Which biaxial strain in its plane gives InBiSe3 (single layer) the wanted minimum direct gap

The goal is the biaxial strain in its plane that brings the minimum direct gap of InBiSe3 (single layer) to 1.59 eV, with a tolerance of 0.01 eV. The runs use TPSS in VASP. A relaxation with PBEsol precedes these calculations and supplies the crystal structures. For this question, the workflow performs runs at 0, +0.75, +1.5 and +3 % and at no intermediate setting.

Starting at +1.5 %, the calculation gives 1.53 eV. The first result falls short of the target, but one point does not fix the direction. A run at 0 % gives 1.64 eV.

A linear estimate from the last two runs puts the target near +0.68 %. We run at +0.75 %, the closest available setting, and obtain 1.59 eV. The result matches the target of 1.59 eV within the tolerance, and the search stops after three runs.

The table below gives each run in turn, in the order in which it was made.

```
strain (%)  minimum direct gap (eV)
1.5                            1.53
0                              1.64
0.75                           1.59
```